## Selection of crystals of two elements by heat capacity at 300 K

Which of 15 crystals of two elements has a heat capacity at 300 K of 14.31 J/(K·mol of atoms), within 0.30 J/(K·mol of atoms)? The heat capacity at 300 K is calculated for one candidate at a time with PET-OMAD-S in UPET.

The volume per atom of each candidate, known from earlier calculations, is listed below.

| candidate | structure | volume per atom (Å³) |
|---|---|---|
| SiO2 | rutile | 7.9 |
| YGe | Cmcm | 22.0 |
| PtRu | P4/mmm | 14.1 |
| TiC | rock salt | 9.9 |
| SrCa | P4/mmm | 45.9 |
| YSi | Cmcm | 21.0 |
| WSi2 | P6_222 | 13.3 |
| NbZn3 | Cu3Au type | 14.6 |
| NiCu2 | Immm | 10.9 |
| TiS | NiAs type | 14.3 |
| Mo3Si | Pm-3n | 14.3 |
| Ta3Mo | Fm-3m | 16.9 |
| RhRu | P-3m1 | 13.4 |
| AlAg | I4_1/amd | 16.1 |
| Si3Ge | P-3m1 | 20.6 |

For crystals of two elements, earlier results indicate that the heat capacity at 300 K mostly rises with the volume per atom: a larger volume per atom usually means a higher heat capacity at 300 K. This informs the selection. Calculation begins with PtRu, whose heat capacity at 300 K is 24.24 J/(K·mol of atoms). To lower the result, SiO2, with a smaller volume per atom of 7.9 Å³, is calculated next: 14.28 J/(K·mol of atoms). It is thus the crystal sought, found after two runs.